A target density among crystals of space group R-3m

The aim is a crystal with a density of 4.13 g/cm³, within 0.20 g/cm³, chosen from 14 crystals of space group R-3m. Candidates are calculated one by one with LDA in CP2K 2026.2. The following table gives the mean atomic mass of the candidates, which is known beforehand.

```
candidate  mean atomic mass (u)
LaNi2Si                   71.10
MgZnSe2                   61.91
TiSn3S8                   55.04
ZnPbTe2                  131.94
Mg6As3P                   40.16
ZrSn3S8                   58.65
V3Sb2                     79.27
Mo4Se3                    88.67
YSc4N5                    33.88
Ga2Bi2Te3                134.32
KLaS2                     60.53
In3Te4                   122.12
Ca4GaSb                   58.63
B                         10.81
```

Within crystals of space group R-3m, earlier results point to a trend: the mean atomic mass and the density mostly increase together. I choose the next candidate with this in mind. My first choice is MgZnSe2, with a result of 5.39 g/cm³. Too high, then. I move to Mg6As3P, whose mean atomic mass is lower at 40.16 u, and get 2.93 g/cm³. From a linear estimate based on the last two results, the target should lie near a mean atomic mass of 50.77 u. The closest remaining candidate is TiSn3S8 (55.04 u). It gives 4.27 g/cm³. That is within the tolerance, so this is the crystal I was looking for.